## Finding the biaxial strain in the (001) plane that gives W2MoSi6 (C222) the wanted volume per atom

I looked for the biaxial strain in the (001) plane at which W2MoSi6 (C222) has a volume per atom of 13.78 Å³, allowing 0.02 Å³ either way, using PBE in GPAW. Runs are possible only at the following settings: 0, +0.8, +1.6 and +2.4 %.

A first run at +2.4 % gave a value of 14.08 Å³. With the result too high, I relied on the fact that stretching a crystal usually gives it more volume. That points towards +0.8 %, which gave 13.77 Å³. As this is within the tolerance, no further runs were needed. The search took two runs in total. Between the runs, exactly 13.78 Å³ would lie at about +0.852 %, by interpolation.